This search goes through 11 crystals that contain magnesium to find a band gap of 0.864 eV within 0.090 eV. The calculations use PBE+D3(BJ) in GPAW, one candidate at a time.

The table below gives the formation energy of each candidate. All values come from earlier calculations.

\begin{tabular}{lrr}
\hline
candidate & structure & formation energy (eV/atom) \\
\hline
MgZn2CdO4 & Amm2 & -1.59 \\
MgHg3S4 & Amm2 & -0.56 \\
MgZnBr4 & C2/m & -1.38 \\
MgHg2SeS2 & I-4m2 & -0.64 \\
MgPbSeS & P-6m2 & -0.69 \\
MgCuPI & R3m & -0.43 \\
MgCd2SeS2 & P3m1 & -0.90 \\
MgHgS10 & C2/m & -0.13 \\
MgCdI4 & P2\_1/m & -1.08 \\
MgB2I8 & P-3m1 & -0.40 \\
MgSn3O4 & Pmm2 & -1.56 \\
\hline
\end{tabular}

Among crystals that contain magnesium, a higher formation energy mostly goes with a smaller band gap. This is known from earlier results. We use it to choose the next candidate. The search starts with MgZnBr4, which gives 3.349 eV. The value lies above the target. The next choice is MgHgS10, with a higher formation energy of -0.13 eV/atom. It gives 0.195 eV. A linear estimate from the last two results places the target near a formation energy of -0.40 eV/atom. The closest remaining candidate is MgB2I8, at -0.40 eV/atom, which gives 0.844 eV. This crystal meets the target within the tolerance. The search is complete.